Which of the crystals of space group P-4m2 that contain sulfur reaches the wanted lattice parameter a

Out of 8 crystals of space group P-4m2 that contain sulfur, one with a lattice parameter a of 4.770 Å is sought, within 0.010 Å. Each candidate is calculated in turn with PBEsol in SIESTA 5.4.2. The candidates and their known mean atomic masses are as follows.

| candidate | mean atomic mass (u) |
|---|---|
| TiSnS4 | 49 |
| Hg4TeSeS2 | 134 |
| MgZnS2 | 38 |
| HfSnS4 | 71 |
| ZnCdSeS | 72 |
| ZrSnS4 | 56 |
| ZnSnS2 | 62 |
| Pb2SeS | 131 |

In crystals of space group P-4m2 that contain sulfur, as earlier results show, the lattice parameter a mostly rises with the mean atomic mass: a higher mean atomic mass goes with a larger lattice parameter a. This guides the search.

The first candidate is TiSnS4. Its lattice parameter a comes out as 4.251 Å.

That is too low, so the next candidate has a higher mean atomic mass: Pb2SeS, with 131 u. It gives 4.773 Å.

The result meets the target value 4.770 Å. This crystal is the one sought, found after two runs.